The aim is to find the biaxial strain in the (0001) plane that brings the strain normal to the plane of YSc (WC type) to -1.3 % with a tolerance of 0.1 %. Calculations are carried out at the PBEsol level in Quantum ESPRESSO. The settings considered here are limited to -2.4, -1.2, +1.2 and +2.4 %.

At -2.4 %, the first run returns 1.4 %.

The present value is too high. Because a crystal that is stretched in a plane usually gets thinner across it, the appropriate next setting is -1.2 %, and this yields 0.7 %.

A linear estimate from the two latest runs gives approximately +2.2 %. Running at the nearest available setting, +2.4 %, yields -1.3 %.

This value meets the target within the tolerance, and no further calculations are required.